This search looks for the biaxial strain in its plane at which CaCl2 (single layer) has a film height of 2.82 Å, within 0.01 Å. Each run uses MACE-MPA-0 in MACE. Runs are available only at -1.2, 0, +1.2 and +2.4 %.

At 0 %, the first run gives 2.77 Å.

This is below the target. A second run at +1.2 % is needed to see the trend. It gives 2.72 Å.

A linear estimate from the last two runs puts the target near -1.2 %. The closest setting is -1.2 %, which gives 2.82 Å.

This value lies close enough to the target of 2.82 Å. The search is complete.